Search over biaxial strain in the (111) plane for a target shear modulus of BN (zinc blende)

The question addressed is at which biaxial strain in the (111) plane the shear modulus of BN (zinc blende) reaches 414.7 GPa, within 3.0 GPa. This is answered by PBEsol calculations in Quantum ESPRESSO. Calculations can be carried out only at the following settings: -2, -1, 0, +1 and +2 %.

A first run was made at +2 %, giving 362.2 GPa. The first run used an extreme setting and gave too low a value. The search can therefore proceed in one direction only, and 0 % is selected next. The result is 388.2 GPa.

According to a straight line through the last two points, the target lies at about -2.0 %. A run at the nearest setting, -2 %, yielded 413.2 GPa. The value is accepted, since it falls within the tolerance of the target. The search ends after three runs.